At which biaxial strain in the (0001) plane does the volume per atom of Si5GeN8 (R-3m) hit 8.693 Å³, within 0.020 Å³? We find out by running SevenNet-0+D3(BJ) calculations in SevenNet. The choice is restricted to the settings we can actually run, which are 0, +0.8, +1.6 and +2.4 %.

We start at 0 % and get 8.581 Å³. So far the result is too low. We know that stretching a crystal usually gives it more volume, so that points to +1.6 % as the next setting. It gives 8.807 Å³. From the last two runs, a linear estimate lands at about +0.79 %. The closest setting we can use is +0.8 %. Result: 8.693 Å³. That result is within the tolerance, which wraps up the search after three runs.

All of the runs mentioned so far are summarised below, in the sequence in which they were made.

| strain (%) | volume per atom (Å³) |
|---|---|
| 0 | 8.581 |
| 1.6 | 8.807 |
| 0.8 | 8.693 |